## Selecting among crystals of space group P-3m1 by effective electron mass

Among 10 crystals of space group P-3m1, we seek one whose effective electron mass is 0.22 mₑ within 0.03 mₑ, calculating candidates one by one with rSCAN in VASP. Values of the band gap, known from earlier calculations, are given for each candidate in the table below.

| candidate | band gap (eV) |
|---|---|
| YSc2N3 | 0.35 |
| YIn2N3 | 1.37 |
| ZnCd2F6 | 3.53 |
| K2PdC2 | 1.54 |
| Cd2HgF6 | 2.52 |
| Na2PdC2 | 0.99 |
| Rb2PdC2 | 1.69 |
| Zr2HfO6 | 3.93 |
| YGa2N3 | 1.59 |
| La2SO2 | 3.37 |

For crystals of space group P-3m1, earlier results link a larger band gap with a larger effective electron mass in most cases, which indicates where to look next.

The search opens with K2PdC2, at 0.39 mₑ.

This is too high, so a crystal with a smaller band gap is next: Na2PdC2, with 0.99 eV. It gives 0.23 mₑ.

The search therefore ends here, with this crystal as the one sought.